Goal: an electron affinity of 3.55 eV for ZnCd2Se2S (I-4m2), within 0.03 eV, by tuning the thickness of a film with (100) faces. Calculations: r2SCAN+D3(BJ) in the unnamed plane-wave code. For this, I am restricted to runs at 4.2, 6.3, 8.4 and 10.5 Å.

At 10.5 Å the result is 4.08 eV. My starting point was already at the end of the range, and the result there was too high. That leaves only one direction to go, so the next run was 8.4 Å, which gave 4.02 eV. Right direction, not far enough. Next is 6.3 Å, further on, which gives 3.85 eV. Still short of the target after a step the right way. I tried 4.2 Å, further on: 3.56 eV. That matches 3.55 eV within tolerance. Done.